We determine the biaxial strain in the (0001) plane at which the strain normal to the plane of Ga3InSe3S (P3m1) reaches -0.6 %, within 0.1 %, using LDA calculations in SIESTA. Calculations are available only at -1.6, -0.8, +0.8 and +1.6 %.

At +1.6 %, the first calculation yields -1.2 %. It is known that a crystal that is stretched in a plane usually gets thinner across it. As the result was too low, the search moved to -0.8 % and obtained 0.6 %.

From the last two runs, a linear estimate puts the target at about +0.80 %. The closest available setting is +0.8 %, which gives -0.6 %. The result meets the target of -0.6 % within the tolerance, ending the search after three runs.